Selecting one of the crystals that contain barium by maximum zone-centre phonon frequency without LO shift

I looked among 14 crystals that contain barium for a maximum zone-centre phonon frequency without LO shift of 870.1 cm⁻¹, within 30.0 cm⁻¹. The maximum zone-centre phonon frequency without LO shift was calculated for one candidate after another, with PBEsol in Quantum ESPRESSO 7.5. Values of the mean nearest-neighbour distance from earlier calculations are available for all candidates. They are listed here.

| candidate | mean nearest-neighbour distance (Å) |
|---|---|
| BaS3 (P-42_1m) | 2.358 |
| BaTaSbO6 (F-43m) | 2.076 |
| Ba2SbCl (R-3m) | 3.371 |
| Ba2MgWS6 (Fm-3m) | 2.581 |
| Ba3ZrHf2O9 (P4/mmm) | 2.252 |
| Ba2ScNbO6 (Amm2) | 2.134 |
| BaTaSbO6 (P312) | 2.078 |
| BaZn (CsCl type) | 3.443 |
| Ba2TeS (R-3m) | 3.271 |
| BaYSe2F (P4/mmm) | 2.670 |
| Ba2Hg (I4/mmm) | 3.508 |
| Ba2TiPbO6 (P4mm) | 2.137 |
| BaSe3 (P-42_1m) | 2.629 |
| BaO2 (Cmcm) | 1.866 |

For crystals that contain barium, earlier results indicate that a larger mean nearest-neighbour distance mostly goes with a smaller value of maximum zone-centre phonon frequency without LO shift, and I chose the candidates with this in mind.

The first candidate is Ba2ScNbO6, and its maximum zone-centre phonon frequency without LO shift comes out as 731.4 cm⁻¹. That is too low, so I turned next to a crystal with a smaller mean nearest-neighbour distance: BaO2, whose mean nearest-neighbour distance is 1.866 Å. It gives 890.6 cm⁻¹. I therefore take this crystal as the answer to the search, after two runs in total.